Selection among films with (001) faces that contain oxygen by minimum direct gap

This section describes a search among 10 films with (001) faces that contain oxygen for one whose minimum direct gap equals 3.638 eV, within 0.100 eV. Each candidate is calculated individually with HSE06 in the unnamed plane-wave code. Values of the mean nearest-neighbour distance from earlier calculations are available for each candidate and are shown in the table below.

```
candidate     crystal structure    film  mean nearest-neighbour distance (Å)
ZnGeO3(001)                Pnma   5.0 Å                               1.8476
Ag2SO3(001)              P2_1/c   4.7 Å                               1.7350
SiO2(001)                rutile   9.4 Å                               1.7077
Bi2SO2(001)                Pnnm   5.7 Å                               2.2345
BaMoO4(001)              I4_1/a   6.3 Å                               1.9141
Sr3SiO(001)                Pnma   3.5 Å                               2.5692
LaBiO4(001)                C2/c   6.2 Å                               2.1154
ScVO4(001)               I4_1/a   7.9 Å                               1.7733
Ag2SeO4(001)               Fddd  15.7 Å                               1.8509
Li2O(001)                  Pnma   5.8 Å                               1.8465
```

Previous calculations on films with (001) faces that contain oxygen show a tendency for the minimum direct gap to be smaller when the mean nearest-neighbour distance is larger. This tendency informs the choice of the next candidate.

1. The first candidate is ZnGeO3(001), whose minimum direct gap comes out as 3.422 eV.
2. The value lies below the target. The search therefore moves to Li2O(001), whose mean nearest-neighbour distance of 1.8465 Å is smaller, and obtains 3.592 eV.

With this result the search is complete after two runs. The crystal matches 3.638 eV within the tolerance.